Search among lanthanum-doped crystals for a target change in volume per atom

From 16 lanthanum-doped crystals, a crystal with a change in volume per atom of 6.59 %, within 0.30 %, is to be found. Candidates are calculated singly with PBEsol in Quantum ESPRESSO 7.5. For each candidate, the distance to the site's neighbours from previous calculations is shown in the table below.

```json
[
  {"candidate": "BaCu2S2", "crystal structure": "I4/mmm", "defect": "La-doped, cell of 25 atoms", "mean distance to neighbours (Å)": 3.1229},
  {"candidate": "SrCd2As2", "crystal structure": "P-3m1", "defect": "La-doped, +1.2% biaxial strain in the (0001) plane, cell of 30 atoms", "mean distance to neighbours (Å)": 3.0991},
  {"candidate": "ZrHfO4", "crystal structure": "Cmmm", "defect": "La-doped, cell of 24 atoms", "mean distance to neighbours (Å)": 2.3262},
  {"candidate": "Na3CaYSe4", "crystal structure": "P-43m", "defect": "La-doped, cell of 36 atoms", "mean distance to neighbours (Å)": 2.9128},
  {"candidate": "Ba2ZrSnO6", "crystal structure": "P4/mmm", "defect": "La-doped, cell of 40 atoms", "mean distance to neighbours (Å)": 2.2575},
  {"candidate": "ZrO2", "crystal structure": "P4_2/nmc", "defect": "La-doped, cell of 24 atoms", "mean distance to neighbours (Å)": 2.3827},
  {"candidate": "Ba2SiTe4", "crystal structure": "P2_1/m", "defect": "La-doped, cell of 28 atoms", "mean distance to neighbours (Å)": 3.3340},
  {"candidate": "CaLi2", "crystal structure": "cubic Laves", "defect": "La-doped, cell of 24 atoms", "mean distance to neighbours (Å)": 3.6128},
  {"candidate": "CaHF", "crystal structure": "half-Heusler", "defect": "La-doped, cell of 24 atoms", "mean distance to neighbours (Å)": 2.4144},
  {"candidate": "SrPd5", "crystal structure": "P6/mmm", "defect": "La-doped, cell of 36 atoms", "mean distance to neighbours (Å)": 3.3144},
  {"candidate": "Ba4Nb2O9", "crystal structure": "P6_3/m", "defect": "La-doped, cell of 30 atoms", "mean distance to neighbours (Å)": 2.3654},
  {"candidate": "Sr2TiNbO6", "crystal structure": "I4/m", "defect": "La-doped, cell of 30 atoms", "mean distance to neighbours (Å)": 2.7738},
  {"candidate": "Ba2SiO4", "crystal structure": "Pnma", "defect": "La-doped, cell of 28 atoms", "mean distance to neighbours (Å)": 2.4206},
  {"candidate": "MgZn3O4", "crystal structure": "Amm2", "defect": "La-doped, cell of 32 atoms", "mean distance to neighbours (Å)": 2.2674},
  {"candidate": "Sr2ZrTiO6", "crystal structure": "I4/m", "defect": "La-doped, cell of 30 atoms", "mean distance to neighbours (Å)": 2.7962},
  {"candidate": "MgZnO2", "crystal structure": "Cm", "defect": "La-doped, cell of 24 atoms", "mean distance to neighbours (Å)": 2.2557}
]
```

Earlier results for lanthanum-doped crystals show that those with a larger distance to the site's neighbours mostly have a smaller change in volume per atom. This is used to guide the choice of candidates. La-doped SrCd2As2 is calculated first, giving -0.92 %. Too low. A smaller distance to the site's neighbours is chosen next, that of La-doped MgZnO2 (2.2557 Å), which yields 6.64 %. This matches 6.59 % within the tolerance, so the search is concluded with this crystal.